## Screening of crystals of four elements for a target effective hole mass

Sought: which of 10 crystals of four elements has an effective hole mass of 0.4 mₑ, within 0.1 mₑ. The effective hole mass is calculated with PBE+D3(BJ) in the unnamed plane-wave code, one candidate at a time.

Earlier calculations give the following values of band gap for the candidates.

| candidate | band gap (eV) |
|---|---|
| Al4Te2SeS (P3m1) | 0.927 |
| W2Mo2SeS7 (Pm) | 0.769 |
| LiGeH3O3 (Pna2_1) | 3.564 |
| W3MoS6O2 (Cm) | 0.805 |
| Mo3TeSeS4 (Cm) | 0.697 |
| W2MoTe3Se3 (Cm) | 0.707 |
| Zr2HfSe2S4 (Cm) | 0.471 |
| ScBiSb2Te6 (Pm) | 0.457 |
| ZrHfSn2S8 (Pm) | 0.836 |
| ZnCdSn2O6 (R3) | 1.224 |

Previous results for crystals of four elements indicate that a larger band gap mostly comes with a larger effective hole mass. Candidates were chosen with this in mind.

1. The search starts with LiGeH3O3, for which an effective hole mass of 2.8 mₑ is obtained.
2. Above target, so the next candidate has a smaller band gap: ZnCdSn2O6 at 1.224 eV, giving 2.6 mₑ.
3. The result is too high, so a crystal with a smaller band gap is taken next: ScBiSb2Te6, with 0.457 eV. It gives 0.1 mₑ.
4. From a straight line through the two latest results, a band gap of about 0.549 eV is expected to meet the target. Zr2HfSe2S4, with 0.471 eV, is nearest among the remaining ones. Result: 0.4 mₑ.

The crystal sought has been found.